The question is at which pressure the density of Hf2Sn2Pb3C3 (R3m) reaches 10.81 g/cm³, within 0.03 g/cm³. We answer it with LDA calculations in the unnamed plane-wave code. Any run has to use one of 0, 2, 4 and 6 GPa. Settings in between are not available.

The first calculation is at 0 GPa, and it gives 10.23 g/cm³. The current value is too low, and pressure raises the density. So the next run uses 4 GPa. The result is 10.63 g/cm³. The linear estimate from the last two runs is about 5.8 GPa. The nearest setting we can use is 6 GPa: 10.82 g/cm³. That is within the tolerance, so the search stops here.